The goal is a mean nearest-neighbour distance of 2.496 Å for Al3CuIr (P3m1), with a tolerance of 0.003 Å, and the setting we vary is the biaxial strain in the (10-10) plane. Each run is a PBE calculation in GPAW. Runs exist for -3.6, -2.4, -1.2 and 0 %. Those are the only settings we can pick from.

The first run, at -3.6 %, gives 2.427 Å. The current value is too low. It is known that stretching a crystal usually moves its atoms apart. Following that, the next setting is -2.4 %, with a result of 2.452 Å. If we draw a straight line through the last two runs, it reaches the target at about -0.3 %. The nearest setting we can use is 0 %, and that gives 2.496 Å. With 2.496 Å at 0 %, the target is met, after three runs altogether.